Which of 11 point defects in crystals that contain lead has a defect formation energy of 3.456 eV, within 0.200 eV? We compute the defect formation energy one candidate at a time with LDA in VASP.

Each candidate's outward shift of the neighbours, from earlier calculations:

```
candidate,crystal structure,defect,mean outward shift of neighbours (Å)
SiGe2Pb,P3m1,"Pb vacancy (next to 4 Ge), cell of 31 atoms",-0.678
AlCo2Pb2,P-3m1,"Al vacancy, cell of 29 atoms",-0.089
GePbO4,Pmn2_1,"Ge-on-Pb antisite, cell of 24 atoms",-0.194
HfTiPb2O6,Pmm2,"O vacancy (site 4 of 5), cell of 29 atoms",0.183
PbS,rock salt,"Pb vacancy, cell of 31 atoms",0.045
ZrTiPb2O6,P4mm,"Pb vacancy (site 1 of 2), cell of 29 atoms",0.086
PbGeO3,cubic perovskite,"Ge-on-Pb antisite, cell of 40 atoms",-0.014
Pb5SeS4,R-3m,"S vacancy (site 2 of 2), cell of 29 atoms",-0.076
PbTiO3,P4mm,"O vacancy (next to 2 Ti), cell of 29 atoms",0.117
VAlPb2O6,Amm2,"V vacancy, cell of 39 atoms",0.281
Pb4Te3Se,R-3m,"Se-on-Te antisite (site 2 of 2), cell of 32 atoms",-0.099
```

Earlier results for point defects in crystals that contain lead show that those with a larger outward shift of the neighbours mostly have a higher defect formation energy, which guides the choice.

The search begins with the Se-on-Te antisite in Pb4Te3Se, at -0.241 eV. Below the target, hence the O vacancy in HfTiPb2O6 next, whose outward shift of the neighbours of 0.183 Å is larger. Result: 5.168 eV. By a straight line through the last two results, the target lies at an outward shift of the neighbours of about 0.094 Å. The closest remaining crystal, the Pb vacancy in ZrTiPb2O6 (0.086 Å), gives 4.739 eV. Above the target, hence the Ge-on-Pb antisite in PbGeO3 next, whose outward shift of the neighbours of -0.014 Å is smaller. Result: 0.745 eV. The last two results, joined by a straight line, suggest an outward shift of the neighbours of roughly 0.054 Å. The remaining candidate nearest to it, the Pb vacancy in PbS at 0.045 Å, yields 1.086 eV. No untried candidate has an outward shift of the neighbours between 0.045 Å and 0.086 Å, the range indicated by the results and the search rule. The search therefore ends after five runs without a match, with the Pb vacancy in ZrTiPb2O6 closest at 4.739 eV.